Goal: find a crystal among 11 crystals that contain sulfur with a band gap of 3.13 eV ± 0.10 eV. Each candidate gets its own GLLB-SC run in GPAW. Structures: relaxed earlier with PBEsol, then used as they were. Known mean atomic mass for all candidates:

```
candidate          mean atomic mass (u)
Be3Te2S (Cc)                       52.4
Sr2MgB2S6 (C2/m)                   37.6
Zn3HgSe2S2 (Amm2)                  77.3
Be4Se3S (P-43m)                    38.1
Ba3SeS2 (P-6m2)                    92.5
Pb3TeSeS (P3m1)                   143.4
Ge3Te2S (Cm)                       84.2
ZrHfS4 (P2_1/c)                    66.3
CaCdS2O8 (Amm2)                    28.7
Zn4Be2Se3S3 (Cm)                   51.1
Ca2Zn2SeS3 (P3m1)                  48.3
```

Past results on crystals that contain sulfur point one way. A higher mean atomic mass usually comes with a smaller band gap, and that helps decide what to try.

The first run is for Zn4Be2Se3S3: 3.65 eV.

Too high. Going to a higher mean atomic mass, I picked ZrHfS4 (66.3 u), which gives 1.23 eV.

The last two results, joined by a straight line, point to a mean atomic mass of about 54.4 u. Among the candidates left, Be3Te2S is nearest, with 52.4 u, and gives 3.14 eV.

This result fits, so this crystal is the answer and the search ends.